### Finding the biaxial strain in the (0001) plane that sets the density of PdPt (R-3m)

For PdPt (R-3m), the biaxial strain in the (0001) plane is changed until the density is 16.315 g/cm³, within 0.030 g/cm³. All runs are done with PBE in CP2K. Only the values -3, -2, -1 and 0 % can be sampled in the calculations.

We start at −2 %. The result is 16.483 g/cm³.

The value so far is too high. We know that stretching a crystal usually lowers its density. The next run therefore used −1 %. It gave 16.316 g/cm³. This meets the target of 16.315 g/cm³ within the tolerance. The search ends.